Which of 9 crystals that contain strontium has a formation energy of -0.902 eV/atom, within 0.090 eV/atom? Candidates are calculated one at a time with PBEsol in Quantum ESPRESSO. We list the mean nearest-neighbour distance of the candidates in the table below. The values are taken from earlier calculations.

```
candidate            mean nearest-neighbour distance (Å)
SrCaTi2O6 (P4mm)                                   2.024
SrPb3Se2S2 (R-3m)                                  3.003
BaSrTi2O6 (I4mm)                                   2.078
Sr3Fe2CuO6 (P4/mmm)                                2.093
SrPbNF (R3m)                                       2.417
SrLiAlF6 (P312)                                    1.909
Sr3AsCl3 (Pm-3m)                                   3.008
SrHfSb2Se2 (P4mm)                                  2.851
NaSr2AuO4 (P4/mmm)                                 2.191
```

Among crystals that contain strontium, a larger mean nearest-neighbour distance mostly goes with a higher formation energy. This is known from earlier results. We use it to choose the next candidate.

Candidate 1 is Sr3Fe2CuO6. Its formation energy is -1.946 eV/atom. The value lies below the target. The next choice is SrPbNF, with a larger mean nearest-neighbour distance of 2.417 Å. It gives -1.515 eV/atom. A straight line through the last two results puts the target at a mean nearest-neighbour distance of about 2.878 Å. Of the remaining candidates, SrHfSb2Se2 comes nearest, with 2.851 Å. It gives -0.966 eV/atom. This crystal meets the target within the tolerance. The search is complete.